We want the biaxial strain in the (001) plane at which TiAl3 (I4/mmm) has a strain normal to the plane of 1.546 %, give or take 0.200 %. To find it we run MACE-MPA-0 calculations with MACE 0.3.16. What we have to work with is a fixed set of settings, namely -3, -1.5, +1.5 and +3 %.

We start at -1.5 %, which gives 0.791 %. The value so far is too low, and since a crystal that is stretched in a plane usually gets thinner across it, the next setting to try is -3 %, which gives 1.582 %.

So we have hit the target of 1.546 % within the tolerance, and it took two runs in total. Exactly 1.546 % would come at about -2.93 %, interpolating between the runs.